Which of 14 films with (11-20) faces that contain nitrogen has a band gap of 1.251 eV, within 0.090 eV? The band gap is calculated with PBEsol in Quantum ESPRESSO, one candidate at a time. Earlier calculations give the mean nearest-neighbour distance for every candidate, as shown in the following table.

| candidate | crystal structure | film | mean nearest-neighbour distance (Å) |
|---|---|---|---|
| Ca2BrN(11-20) | R-3m | 5.5 Å | 2.4501 |
| MgSiN2(11-20) | R3m | 4.6 Å | 1.7611 |
| ZrMoN2(11-20) | P-6m2 | 4.4 Å | 2.0828 |
| AlGaAsN(11-20) | P3m1 | 7.1 Å | 2.0030 |
| MgZnNF(11-20) | P-6m2 | 7.0 Å | 1.9441 |
| Ba2N(11-20) | R-3m | 3.9 Å | 2.4793 |
| TiN(11-20) | WC type | 10.1 Å | 2.0428 |
| MgGeN2(11-20) | R3m | 4.8 Å | 1.8399 |
| AlGaB2N4(11-20) | P3m1 | 7.2 Å | 1.5980 |
| ZrNb3C2N2(11-20) | P3m1 | 6.1 Å | 2.0875 |
| ScAlN2(11-20) | R-3m | 6.0 Å | 1.9687 |
| AlN(11-20) | wurtzite | 9.3 Å | 1.8453 |
| Ca2IN(11-20) | R-3m | 5.6 Å | 2.5211 |
| Ga2In2SbAsN2(11-20) | – | 7 Å, Sb at the surface | 2.1680 |

Among films with (11-20) faces that contain nitrogen, a larger mean nearest-neighbour distance has mostly gone with a smaller band gap in earlier results, and the search uses this as a guide.

For the first candidate, AlN(11-20), the band gap comes out as 2.953 eV. Being above the target, this calls for a larger mean nearest-neighbour distance. Ca2BrN(11-20), at 2.4501 Å, gives 0.624 eV. This lies below the target. With its smaller mean nearest-neighbour distance of 2.1680 Å, Ga2In2SbAsN2(11-20) is calculated next and gives 0.171 eV. Contrary to the rule of thumb, Ga2In2SbAsN2(11-20) lies further from the target. The mean nearest-neighbour distance alone does not decide the result, and the search goes on. Being below the target, this calls for a smaller mean nearest-neighbour distance. MgZnNF(11-20), at 1.9441 Å, gives 1.433 eV. Joining the last two results by a straight line gives about 1.9764 Å as the mean nearest-neighbour distance for the target. ScAlN2(11-20), with 1.9687 Å, is nearest among those left and gives 1.203 eV. With a result inside the tolerance, this is the crystal sought, found after five runs.